Selecting among crystals that contain gold by elastic constant C33

We search 13 crystals that contain gold for an elastic constant C33 of 46.1 GPa, allowing 4.0 GPa. One candidate at a time is calculated with MACE-MPA-0 in MACE.

Previous calculations supply the volume per atom for all candidates. They are collected in the following table.

```
candidate          volume per atom (Å³)
Y3Zn2Au (P4/mmm)                 23.136
InAu9SnSb (P4mm)                 19.560
CuAuSnBi (P3m1)                  22.826
AgAuPb4 (I422)                   26.880
NdAuPb (P6_3mc)                  26.496
Zn4CdAu2Ir (R-3m)                15.969
CrAuS2 (P-3m1)                   17.433
BaAuBi (P6_3/mmc)                33.362
HfAu2PbO4 (P-3m1)                16.081
Li2AlAuAs2 (R3m)                 18.821
Al7GaAu4 (R3m)                   18.667
Zn4CdAu2Pt (R-3m)                16.273
AlInAu6 (P4/mmm)                 18.077
```

Earlier results hold a useful trend for crystals that contain gold. Their elastic constants C33 mostly fall as their volumes per atom rise, so a larger volume per atom points to a lower elastic constant C33, and this guides the choice.

For the first candidate, Zn4CdAu2Ir, the result is 159.9 GPa.

The result is too high. With a larger volume per atom of 33.362 Å³, BaAuBi is next and gives 44.9 GPa.

This crystal is the one sought, and the search ends.